For CdAg (CsCl type), the Fermi velocity is to reach 15.20 ×10⁵ m/s, within 0.01 ×10⁵ m/s. The biaxial strain in the (001) plane needed for this is found with WC calculations in GPAW. The available runs are limited to 0, +0.75, +1.5 and +2.25 %.

At 0 %, the first run gives 15.10 ×10⁵ m/s. Too low a result at the end of the range leaves only one direction open. The first run gave such a result. The next run therefore uses +1.5 %. It yields 15.17 ×10⁵ m/s.

By a linear estimate from the last two runs, the target lies at about +2.14 %. The next run is at +2.25 %, the closest setting. It gives 15.21 ×10⁵ m/s. This result, 15.21 ×10⁵ m/s at +2.25 %, meets the target of 15.20 ×10⁵ m/s. The search needed three runs.